**Pressure and the density of W (bcc)**

Using UPET with PET-OMAD-S, runs for W (bcc) at different values of pressure are made until the density comes within 0.050 g/cm³ of 20.421 g/cm³. Runs can be done at 0, 4, 8, 12 and 16 GPa only.

At 8 GPa, the first calculation returns 19.947 g/cm³. Result too low at this point. It is known that pressure raises the density. Following that, 12 GPa was tried and gave 20.186 g/cm³. Fitting a straight line to the last pair of runs points to about 15.9 GPa. At 16 GPa, the nearest setting on offer, the result is 20.417 g/cm³. This meets the tolerance. Search finished.